Find, with rSCAN in VASP, the number of layers that gives SnS2 (P6_3mc) an electron affinity of 5.191 eV within 0.008 eV. The geometries come from an earlier relaxation with r2SCAN+D3(BJ). Runs are possible only at 1, 2, 3 and 4 layers.

A first run at 3 layers yields 5.321 eV.

Too high, so a probe at 1 layer follows and gives 5.194 eV. This matches 5.191 eV within the tolerance. The search ends after two runs.